Finding the biaxial strain in the (001) plane that gives Pd3As (I-4) a chosen density

For Pd3As (I-4), the question is which biaxial strain in the (001) plane brings the density to 10.570 g/cm³, within 0.010 g/cm³. Runs with PET-MAD-S 1.6 in UPET settle it. Calculations are available only at the following settings: -2, -1, 0, +1 and +2 %.

The search starts at 0 %, where the calculation gives 10.690 g/cm³. It helps here to recall that stretching a crystal usually lowers its density. The value obtained so far is too high, so the next run uses +1 %, on the side this indicates, and yields 10.630 g/cm³. Drawing a straight line through the last two results, we expect the target at about +2.0 %. The closest setting we can use is +2 %. It gives 10.565 g/cm³. With this result inside the tolerance, the search is complete. It took three runs.